Which of 14 crystals that contain tin has a band gap of 2.0 eV, within 0.1 eV? To answer this, the band gap is calculated for one candidate at a time with G0W0@PBE in VASP. The geometries come from an earlier relaxation with PBE+D3(BJ).

For all candidates, the mean atomic mass is known already, as listed here.

```
candidate         mean atomic mass (u)
PtSnS4 (P-3m1)                   73.67
PtSnSe2S2 (P3m1)                 89.31
SnO2 (CdI2 type)                 50.24
CdSnO2 (P4mm)                    65.78
ZnSnO2 (I4mm)                    54.02
SnO (Pmn2_1)                     67.35
MgSnO2 (P4mm)                    43.75
SnSeS (P1)                       76.58
SnSeS (C2/m)                     76.58
MgSn2PbO4 (I4mm)                 66.62
Sn3Se4S2 (R3)                    81.79
Pt2SnS6 (P-31m)                  77.91
SnO2 (P6_3mc)                    50.24
Sn2Se3S (P3m1)                   84.40
```

Among crystals that contain tin, a higher mean atomic mass has mostly gone with a smaller band gap in earlier results. The choice of candidate follows this.

The first candidate is MgSnO2, with a calculated band gap of 2.3 eV. This is too high, so a crystal with a higher mean atomic mass comes next: SnO2 (CdI2 type), whose mean atomic mass is 50.24 u. It gives 3.2 eV. Against expectation from the mean atomic mass, the value for SnO2 (CdI2 type) lies further from the target. Other factors evidently play a part, and the search continues. A higher mean atomic mass is needed after this high result, and SnO, at 67.35 u, is calculated next, giving 2.0 eV. In total three runs were needed to find the crystal that was looked for.